# Mean nearest-neighbour distance of InCuGeSe4 (I-4) as a function of biaxial strain in the (001) plane

This search varies the biaxial strain in the (001) plane for InCuGeSe4 (I-4). The target is a mean nearest-neighbour distance of 2.4491 Å, give or take 0.0005 Å. The calculations use PBE+D3(BJ) in CP2K. Runs are possible only at -2, -1, 0, +1 and +2 %.

The first run, at -1 %, gives 2.4409 Å. The current value is too low. The next setting follows from physics, because stretching a crystal usually moves its atoms apart. We choose +1 %. It yields 2.4470 Å.

A straight line through the two latest points suggests +1.7 %. Running at +2 %, as close as the settings allow, gives 2.4490 Å. This result meets the target. The search stops after three runs.